Here we search for one setting. What biaxial strain in the (0001) plane brings the density of Zr3Ge3N8 (R3) to 5.778 g/cm³? We accept any result within 0.020 g/cm³. The runs use VASP with r2SCAN. The answer must come from the settings we can actually run. Those are -2, -1, 0, +1 and +2 %, and only those.

First try: 0 %. This gives 5.595 g/cm³.
So far the value is too low. Since stretching a crystal usually lowers its density, the search moves to −2 %. That run gives 5.770 g/cm³.
That meets the tolerance. No further runs are needed.